Search among 11 crystals of space group Imm2 for one with a mean nearest-neighbour distance of 2.2686 Å, with a tolerance of 0.0200 Å. The mean nearest-neighbour distance of each candidate is calculated in turn, with r2SCAN in GPAW.

For guidance, the table gives the known mean atomic mass of every candidate.

```
candidate      mean atomic mass (u)
Hf2Al3C2N3                    50.40
Hf2TaC                       137.49
BaGe6N8                       45.68
Ti2Mo2CN                      52.28
Si2Sn                         58.29
Ta2W2Si7Ge                    83.23
Cu2SiTe3                      89.66
TiAl8Co4NiPt2                 59.27
MgCdHgTe3                    120.02
Al2InAs2N                     55.44
Ge3C                          57.48
```

Earlier results for crystals of space group Imm2 show that those with a higher mean atomic mass mostly have a larger mean nearest-neighbour distance. This guides the choice among the candidates.

For MgCdHgTe3, the first candidate, the calculated mean nearest-neighbour distance is 2.8159 Å.

The result lies above the target, so the search moves to a lower mean atomic mass. TiAl8Co4NiPt2, at 59.27 u, gives 2.4783 Å.

Above target, so the next pick is Hf2Al3C2N3, whose mean atomic mass, 50.40 u, is lower. Result: 2.1187 Å.

The two most recent results, joined by a straight line, point to a mean atomic mass of roughly 54.10 u. Al2InAs2N, with 55.44 u, is the nearest remaining candidate, and its calculation gave 2.2605 Å.

This is the crystal we were looking for, so the search stops here.